**Targeting a prescribed transverse strain of InCuSe2 (I-42d) via the strain along [110] under uniaxial stress**

We determine the strain along [110] under uniaxial stress at which the transverse strain of InCuSe2 (I-42d) reaches 0.278 % within 0.050 %, using r2SCAN calculations in the unnamed plane-wave code. Calculations are available only at the following settings: -1.6, -0.8, +0.8 and +1.6 %.

An initial run at +0.8 % gives -0.256 %.

The result so far is too low. Given that a crystal that is stretched in one direction usually shrinks across it, -1.6 % is chosen next and yields 0.517 %.

From a straight line through the last two runs, the target lies at about -0.86 %. The run at -0.8 %, the closest available setting, gives 0.257 %.

The target of 0.278 % is thus reached within tolerance after three runs.

The complete run sequence, in order of execution, is given below.

| strain (%) | transverse strain (%) |
|---|---|
| 0.8 | -0.256 |
| -1.6 | 0.517 |
| -0.8 | 0.257 |